# K2TaNbO6 (P4mm): setting the minimum direct gap by biaxial strain in the (001) plane

The task: find the biaxial strain in the (001) plane at which the minimum direct gap of K2TaNbO6 (P4mm) comes to 2.525 eV, within 0.020 eV. The runs use PBE in ABINIT. Only a limited set of settings is available. It consists of -2, -1, 0, +1 and +2 %.

We start at 0 %. The result is 2.413 eV. That is too low. One run does not show which way to go. So a second run follows at +2 %. It gives 2.167 eV. Next comes a linear estimate. The last two runs point to about -0.9 %. At -1 %, the closest setting, the result is 2.486 eV.

The change helped, but the target is not reached yet. Next is -2 %, further along. It gives 2.534 eV. Close enough. The target of 2.525 eV is reached, and the search ends after four runs. Between the runs, an interpolation puts exactly 2.525 eV at about -1.81 %.